**Strain normal to the plane of Ni2Pd2Si3Ge (Pm) as a function of biaxial strain in the (001) plane**

The goal is a strain normal to the plane of −1.05 % for Ni2Pd2Si3Ge (Pm), within 0.10 %. The setting varied is the biaxial strain in the (001) plane. Calculations use PBEsol in VASP. Runs are possible only at the following settings: -1, -0.5, +0.5 and +1 %.

A first calculation is made at +0.5 %. It returns −0.54 %.

The current value is too high. It is known that a crystal that is stretched in a plane usually gets thinner across it. The search therefore moves to +1 %, which gives −1.08 %.

The result is close enough to the target. The search finishes after two runs.